# Pressure and the Fermi velocity of HgSiBi2 (P3m1)

The goal is the pressure at which HgSiBi2 (P3m1) has a Fermi velocity of 5.3 ×10⁵ m/s, to within 0.1 ×10⁵ m/s. Runs use PBEsol in GPAW. Runs are only possible at the settings 0, 1.5, 4.5 and 6 GPa.

A first run at 0 GPa yields 4.6 ×10⁵ m/s.

Since the first run already sat at the end of the range and fell short of the target, only settings on one side are left. Next is 4.5 GPa: 5.1 ×10⁵ m/s.

A straight line through the last two runs reaches the target at about 6.3 GPa. The nearest available setting is 6 GPa, which gives 5.3 ×10⁵ m/s.

With this result inside the tolerance, the search is complete.